We searched for the biaxial strain in the (001) plane that brings the volume per atom of GaTlAsP (Pmm2) to 24.82 Å³ within 0.04 Å³, calculating each setting with PBEsol in Quantum ESPRESSO. Calculations are available only at -1.5, -0.75, 0, +0.75 and +1.5 %, so the answer is limited to these settings.

The search began at 0 %, where the value is 24.75 Å³. The value so far is too low, and since stretching a crystal usually gives it more volume, the next run moved to +1.5 %, which gave 25.11 Å³. Since the results at 0 % and +1.5 % bracket the target, the next run was at +0.75 %, in between. It gives 24.93 Å³. Since the target of 24.82 Å³ lies between the results for 0 % and +0.75 %, which are neighbours among the available settings, and neither is within the tolerance, the search finds no suitable setting. The best is 0 % with 24.75 Å³. A straight line through both results meets the target near +0.29 %.